## Finding the pressure at which Ru (hcp) reaches a set lattice parameter a

This search finds the pressure that gives Ru (hcp) a lattice parameter a of 2.667 Å, within 0.001 Å. Each run is a PBEsol calculation in VASP 6.6.1. Only the settings 0, 3, 6 and 9 GPa can be computed.

The search starts at 3 GPa, which gives 2.682 Å. The current value is too high, and pressure usually shortens the lattice parameters. This points to 9 GPa as the next setting. It gives 2.667 Å. That result meets the target of 2.667 Å within the tolerance. The search stops after two runs.